Finding the strain along [100] under uniaxial stress that gives Ge2SeS (P2_1/m) a set band gap

VASP 6.6.1 calculations with G0W0@PBE guide the search. The target is a band gap of 1.07 eV for Ge2SeS (P2_1/m), within 0.01 eV. We vary the strain along [100] under uniaxial stress. The crystal structures come from an earlier relaxation with rev-vdW-DF2. Only a fixed set of settings is available: -2.4, -1.6, -0.8 and 0 %.

The first run, at -2.4 %, gives 1.05 eV.

With the first run placed at the extreme end of the range and its result too low, the search could only move in one direction. -0.8 % was therefore tried next, giving 1.17 eV.

The target lies between the results at -2.4 % and -0.8 %. So we try -1.6 %, between the two. It gives 1.11 eV.

The target of 1.07 eV sits between the results of -2.4 % and -1.6 %, two adjacent settings. Neither is close enough. So the search stops here. The nearer one is -2.4 %, which gives 1.05 eV. A straight line between them meets the target at about -2.13 %.